Matching a required density of states near the Fermi level within a set of crystals that contain tantalum

Here is a search problem. Which of these 11 crystals that contain tantalum has a density of states near the Fermi level of 0.658 states/eV per atom to within 0.020 states/eV per atom? We answer it with VASP at the rMS-RPBEl level, one candidate after another. For every candidate the mean atomic mass is already known. Here it is:

| candidate | mean atomic mass (u) |
|---|---|
| Ta3Mo2 (R-3m) | 146.95 |
| Ba2TiTaO6 (Fm-3m) | 59.95 |
| Ba2HfTaO6 (Fm-3m) | 73.01 |
| TaRh (P4/mmm) | 141.93 |
| Ti2TaC3 (Immm) | 52.12 |
| Ba2ZrTaO6 (Fm-3m) | 64.28 |
| TaPt (P4/mmm) | 188.01 |
| TaAu (P4/mmm) | 188.96 |
| TaMo2 (P4/mmm) | 124.28 |
| SrTaO3 (cubic perovskite) | 63.31 |
| TaCo3 (Cu3Au type) | 89.44 |

To choose the next candidate, we use a trend from earlier results for crystals that contain tantalum: where the mean atomic mass is higher, the density of states near the Fermi level is mostly higher too.

Starting with TaMo2, we get 0.460 states/eV per atom. Since the result is too low, TaAu comes next. Its mean atomic mass of 188.96 u is higher. The calculation gives 0.647 states/eV per atom. This crystal meets the target, and we have found it after two runs.